**Using the pressure to bring the mean nearest-neighbour distance of ZnCdH2F2 (Cmmm) to a chosen value**

What we set out to find was the pressure that brought the mean nearest-neighbour distance of ZnCdH2F2 (Cmmm) to 1.849 Å within 0.003 Å, using optB88-vdW calculations in SIESTA 5.4.2. Only the settings 0, 5, 10 and 15 GPa are admissible for the calculations.

We started at 0 GPa and got 1.890 Å. Since pressure usually brings the atoms closer together, and our value was too high, we went to 5 GPa next. It came out at 1.876 Å. From the last two runs, a linear estimate gave about 14.6 GPa. We could not run exactly there, so we took 15 GPa and got 1.829 Å. Going by a straight line through the two latest results, the target sat at roughly 10.7 GPa. The closest setting on offer was 10 GPa, which came out at 1.851 Å. So we had hit the target within the tolerance and stopped.